Finding the strain along [100] under uniaxial stress that gives Si3GeSnC3 (Pmm2) its wanted uniaxial stress

This search asks at which strain along [100] under uniaxial stress Si3GeSnC3 (Pmm2) reaches a uniaxial stress of 3.396 GPa, within 0.700 GPa. Tblite 0.8.0 with GFN1-xTB supplies the values. Only the settings -3, -1.5, +1.5 and +3 % are available for a run, and the search stays within them.

A first run at -3 % returns -6.717 GPa.

So far the value is too low. We know that more stretching needs more tensile stress. This points to +1.5 % as the next setting, and it yields 3.079 GPa. The search ends here, since the result matches 3.396 GPa within the tolerance.